The task is to find the thickness of a film with (110) faces at which InAgSe2 (I-42d) has a minimum direct gap of 0.883 eV, give or take 0.030 eV. We use PBEsol in SIESTA and try one setting after another. The geometry of each crystal was taken from a previous relaxation, which used r2SCAN as its method. Only 6.6, 8.8, 10.9 and 13.1 Å are available as settings for the runs, and any answer must be chosen from among them.

To get started, we calculate at 10.9 Å and obtain 1.058 eV. The value is above the target. Since one run does not show the direction, we try 6.6 Å next and get 1.518 eV.

That change moved the value away from the target. We therefore turn around and try 13.1 Å, which gives 0.887 eV. The result lies within the tolerance, which means the search is finished. Reaching 0.883 eV took three runs.